### A crystal with a chosen minimum direct gap among crystals of two elements

Among 15 crystals of two elements, we look for one with a minimum direct gap of 9.54 eV, within 0.40 eV. Each candidate is calculated in turn with GLLB-SC in GPAW 26.7.0. A relaxation with PBEsol preceded these calculations and fixed the structures.

The mean atomic mass of each candidate is already known and listed below.

\begin{tabular}{lrr}
\hline
candidate & structure & mean atomic mass (u) \\
\hline
PbF2 & P4\_12\_12 & 81.73 \\
OsSe2 & Pnnm & 116.06 \\
ZnS & P6\_3mc & 48.72 \\
Si7Ge5 & Cm & 46.65 \\
RuAs2 & Pnnm & 83.64 \\
AlF3 & R-3c & 20.99 \\
SiO2 & P6\_422 & 20.03 \\
TiO2 & P3\_221 & 26.62 \\
Nb2O5 & Pmmn & 37.97 \\
SiGe & P6\_3/mmc & 50.36 \\
Na2Se & antifluorite & 41.65 \\
MgO & Pm-3n & 20.15 \\
CO2 & P3\_221 & 14.67 \\
CsH & rock salt & 66.96 \\
AlN & WC type & 20.49 \\
\hline
\end{tabular}

For crystals of two elements, previous calculations show a trend: as the mean atomic mass rises, the minimum direct gap mostly falls. A higher mean atomic mass therefore suggests a smaller minimum direct gap.

We begin with MgO. Its minimum direct gap comes out as 6.39 eV.

This is too low, so a crystal with a lower mean atomic mass is next: CO2, with 14.67 u. It gives 10.25 eV.

The result is above the target. We turn to SiO2, whose mean atomic mass is higher at 20.03 u, and obtain 9.71 eV.

That settles the search: this crystal is the one wanted.